Among 11 crystals of space group Pmmm, we look for a minimum direct gap of 1.33 eV, allowing a tolerance of 0.10 eV. The minimum direct gap is computed with HSE06 in VASP, one candidate at a time. The crystal structures had been relaxed with PBE before these calculations. Each candidate's mean atomic mass is available beforehand and is shown below.

```
candidate    mean atomic mass (u)
TiSi2SnO8                      29
HfSi2SnO8                      40
K2SnPbICl5                     71
Cs2Ge2I3Br3                   103
Si2GeSnO8                      31
Cs2Pb2I3Br3                   130
Cs2SnPbICl5                    90
Pb2SeS                        131
TiGeO4                         31
Ge3SnO8                        39
BaSrZrHfO6                     59
```

Among crystals of space group Pmmm, a higher mean atomic mass has mostly gone together with a smaller minimum direct gap in earlier results, and the choice of candidates is guided by this.

The first candidate is Si2GeSnO8, with a minimum direct gap of 3.68 eV. This is too high, so a crystal with a higher mean atomic mass comes next: Cs2Ge2I3Br3, whose mean atomic mass is 103 u. It gives 1.10 eV. From the last two results, a linear estimate suggests a mean atomic mass of about 97 u. We therefore calculate Cs2SnPbICl5, whose mean atomic mass of 90 u is the closest left, and obtain 1.95 eV. The search ends here without a match for the target of 1.33 eV. The results obtained so far, read alongside the guiding rule, indicate that the wanted crystal should have a mean atomic mass between 90 u and 103 u. No candidate that remains untried has a mean atomic mass in this interval. Of the crystals computed, Cs2Ge2I3Br3 came closest, with a value of 1.10 eV.